## YNb6Sn6 (P6/mmm): adjusting share of Nb replaced by V to reach a prescribed lattice parameter a

Calculations with PBEsol, performed in SIESTA, are used to determine the share of Nb replaced by V at which the lattice parameter a of YNb6Sn6 (P6/mmm) equals 5.7522 Å to within 0.0100 Å. Within this study, a crystal can be evaluated at 0, 16.7, 66.7, 83.3 and 100 % only.

Starting at 66.7 %, one obtains 5.5587 Å.

The value is too low. Since one run alone does not indicate the direction, a further calculation is performed at 83.3 %. It yields 5.5115 Å.

The direction of the last step was wrong. On the other side, at 0 %, the calculation gives 5.7454 Å.

This value satisfies the tolerance, and the search therefore ends.